Among 13 crystals of the NiAs type, one with a transverse speed of sound of 2.03 km/s, within 0.10 km/s, is sought. Calculations use PBE in VASP 6.6.1, one candidate per run. For each candidate, volume per atom is already available from earlier calculations:

| candidate | volume per atom (Å³) |
|---|---|
| FeSe | 15.9 |
| PtSi | 16.1 |
| WN | 10.2 |
| NbP | 15.9 |
| TcN | 9.7 |
| CdTe | 29.2 |
| YN | 15.1 |
| TaN | 10.8 |
| TaAs | 17.5 |
| AlN | 8.6 |
| NaBr | 28.0 |
| InP | 21.6 |
| InTe | 31.5 |

Among crystals of the NiAs type, volume per atom and transverse speed of sound mostly move in opposite directions in earlier results: a larger volume per atom goes with a lower transverse speed of sound. The search uses this.

First run: NaBr, giving 1.69 km/s. The last value is too low. Moving to a smaller volume per atom, the next candidate is InP, with 21.6 Å³. It gives 2.05 km/s. This crystal meets the target of 2.03 km/s within tolerance. The search ends after two runs.